**A search through aluminium vacancies in crystals that contain phosphorus for a specific defect formation energy**

To find which of 10 aluminium vacancies in crystals that contain phosphorus has a defect formation energy of 5.16 eV within 0.10 eV, I calculated the defect formation energy for one candidate at a time with PBEsol in GPAW 26.7.0. Earlier calculations give the following outward shifts of the neighbours for the candidates:

```
candidate  crystal structure                                                                                       defect  mean outward shift of neighbours (Å)
Al5As3P2                  Cm                                                   Al vacancy (site 2 of 5), cell of 29 atoms                                 -0.20
Na3AlP2                 Ibam                                                                 Al vacancy, cell of 23 atoms                                  0.12
Al5As4P                  I-4                                                  Al vacancy (next to 4 As), cell of 29 atoms                                 -0.24
Al2SbP                 P-4m2                                                                 Al vacancy, cell of 31 atoms                                 -0.26
AlBP2                    R3m                                                                 Al vacancy, cell of 27 atoms                                 -0.32
AlP                     Imm2                          Al vacancy, −1% biaxial strain in the (110) plane, cell of 31 atoms                                 -0.15
Al4AsP3                   Cm                                                   Al vacancy (site 2 of 4), cell of 31 atoms                                 -0.11
Al4As3P                 Amm2                                          Al vacancy (next to 3 As and 1 P), cell of 31 atoms                                 -0.16
Al2AsP                   R3m  Al vacancy (next to 1 As and 3 P), −1% biaxial strain in the (0001) plane, cell of 27 atoms                                 -0.18
AlInP2                 P-4m2                                                                 Al vacancy, cell of 31 atoms                                 -0.18
```

Looking at earlier results for aluminium vacancies in crystals that contain phosphorus, the ones with a larger outward shift of the neighbours mostly show a higher defect formation energy, so the outward shift of the neighbours serves as a guide in the choice.

First up is the Al vacancy in Al5As4P, with a defect formation energy of 4.22 eV.

We are below the target, so I chose the Al vacancy in AlP, which has a larger outward shift of the neighbours (-0.15 Å). The calculation gives 5.11 eV.

So this crystal is the one, found after two runs.